Which of these 14 crystals that contain lanthanum reaches a formation energy of −0.7297 eV/atom, within 0.1000 eV/atom? Candidates are calculated singly with LDA in VASP.

From earlier calculations, the candidates have the following values of volume per atom.

| candidate | structure | volume per atom (Å³) |
|---|---|---|
| La3Y | Cu3Au type | 31.8 |
| La2AlGaO6 | P4/mmm | 10.9 |
| La2ScAlO6 | P4/mmm | 11.6 |
| KLaHf2O6 | P4/mmm | 13.3 |
| LaSiGe | P6_3/mmc | 21.8 |
| LaSc2BiO6 | P-3m1 | 14.3 |
| LaFe4P12 | Im-3 | 13.5 |
| La2CeIr9 | R3m | 17.7 |
| LaGe3 | Cu3Au type | 20.6 |
| La2TaN3O | Immm | 14.3 |
| La2Al3Pb | Pmm2 | 25.1 |
| La2I3Br3 | Amm2 | 32.2 |
| La2LuAlO6 | C2/m | 12.3 |
| LaAgI4 | Pmc2_1 | 37.0 |

Earlier results for crystals that contain lanthanum show that a larger volume per atom mostly goes with a higher formation energy. This guides the choice.

The search begins with La2Al3Pb, giving −0.4659 eV/atom. To bring the value down, we choose a smaller volume per atom. LaSiGe has 21.8 Å³ and gives −0.6650 eV/atom. This crystal meets the tolerance and ends the search.